## MgZnPI (P3m1): maximum zone-centre phonon frequency without LO shift controlled by biaxial strain in the (0001) plane

Which biaxial strain in the (0001) plane gives MgZnPI (P3m1) a maximum zone-centre phonon frequency without LO shift of 379.6 cm⁻¹, to within 2.0 cm⁻¹? PBEsol runs in VASP settle this. The accessible settings are limited to -0.8, 0, +0.8 and +1.6 %.

The first run, at +1.6 %, gives 365.8 cm⁻¹. The value from the first run, taken at an end of the range, is too low. This leaves the settings on one side only, and 0 % comes next, giving 391.6 cm⁻¹. The last two runs give a linear estimate of about +0.74 %. At +0.8 %, the nearest available setting, the result is 378.7 cm⁻¹. The target 379.6 cm⁻¹ is met within the tolerance, and the search ends.